The aim was to find the strain along [110] under uniaxial stress at which the volume per atom of Li2MnFeO4 (I-4m2) reached 9.038 Å³, within 0.010 Å³. Calculations with PBE in VASP 6.6.1 were used. Runs were possible only at -2, -1, 0, +1 and +2 %.

The first run, at +1 %, gave 9.005 Å³.

The last value came out too low. As stretching a crystal usually gives it more volume, the appropriate side was clear, and +2 % produced 9.056 Å³.

No available setting satisfied the tolerance. The two neighbouring runs, +1 % and +2 %, enclosed 9.038 Å³ between them. The nearer result belonged to +2 % (9.056 Å³), and linear interpolation indicated about +1.6 %.